**Tuning the volume per atom of TaW7 (P2/m) by strain along [001] under uniaxial stress**

For TaW7 (P2/m), the strain along [001] under uniaxial stress is sought that gives a volume per atom of 16.686 Å³ to within 0.006 Å³. Each setting is evaluated with GFN1-xTB in tblite 0.8.0. Runs can be carried out at -2.25, -1.5, -0.75 and 0 %, and at no other settings.

A first calculation is made at 0 % and gives 16.732 Å³. It is known that stretching a crystal usually gives it more volume. With the current value too high, the search therefore continues at -1.5 %, where the result is 16.644 Å³. A linear estimate based on the last two results gives about -0.78 %. At -0.75 %, the nearest available setting, the value is 16.688 Å³. That value is acceptable, and the search is complete.